This search aims to find the share of Ge replaced by Sn at which GeC (single layer) attains a mean nearest-neighbour distance of 1.891 Å, to within 0.008 Å, using PBEsol calculations in GPAW. Runs were possible at 0, 25, 50, 75 and 100 % and at no other settings, which limits the question to these points.

We begin at 100 %, which yields 2.055 Å. With the first run at a limit of the range and its value too high, the search could move in one direction only. It turned next to 50 %, and the result was 1.913 Å. The direction was right, the distance not yet sufficient, so the next run at 25 % gives 1.892 Å. This meets the target of 1.891 Å within the tolerance, and the search stops.